For TaSi2 (Fddd), we want to find the shear strain between [100] and [001] at which the mean nearest-neighbour distance comes to 2.535 Å, within 0.001 Å. We answer this with calculations using PBEsol in the unnamed code. Only the following settings are open to us for calculations: 0, +2.25, +4.5 and +6.75 %. Any answer must come from one of these.

Our first calculation is at 0 %, and the result is 2.539 Å.

A value that is too high at an extreme setting narrows the search a good deal: only the settings on one side are left. Following this, we move on to +2.25 %. The calculation gives 2.535 Å. This is close enough to the target of 2.535 Å, so the search ends after two runs.